Which biaxial strain in the (001) plane gives Ti3VB4 (Pm) a volume per atom of 10.54 Å³, within 0.02 Å³? We answer this with PET-MAD-S 1.6 calculations in UPET. We restrict the search to 0, +1, +2 and +3 %, since these are the only settings at which a run is possible.

The first run, at 0 %, gives 10.23 Å³.

So far the result is too low. We know that stretching a crystal usually gives it more volume. This points us to +2 %, and the run there gives 10.53 Å³. This is within the tolerance, so the search stops here.